Sought is the thickness of a film with (010) faces that brings the surface energy of PtRu2 (Immm) to 1.88 J/m², to within 0.04 J/m², as calculated with SevenNet-l3i5 in SevenNet 0.13.0. Only the following settings are available: 3.8, 5.7, 7.6 and 9.6 Å.

Run one is made at 9.6 Å and gives 2.68 J/m². At the outermost setting the value was already too high. The remaining settings therefore all lie on one side, and 5.7 Å comes next, giving 2.48 J/m². Not far enough yet, so the search continues past the last setting to 3.8 Å, with 1.86 J/m². Here the result meets the target of 1.88 J/m² within the tolerance, and the search is finished.